# Biaxial strain in the (001) plane as a control on the volume per atom of TiC (rock salt)

At which biaxial strain in the (001) plane does the volume per atom of TiC (rock salt) come to 10.119 Å³, within 0.020 Å³? Calculations with PBEsol in VASP are used to answer this. Only the settings -0.75, 0, +0.75 and +1.5 % were available for the runs.

Starting at 0 %, the calculation gives 9.901 Å³. The value so far is too low. Since stretching a crystal usually gives it more volume, the next setting is +0.75 %, which gives 10.016 Å³.

A straight line through the last two runs reaches the target at about +1.42 %. The nearest available setting is +1.5 %, which gives 10.133 Å³. That result lies close enough to 10.119 Å³, so no further run is needed.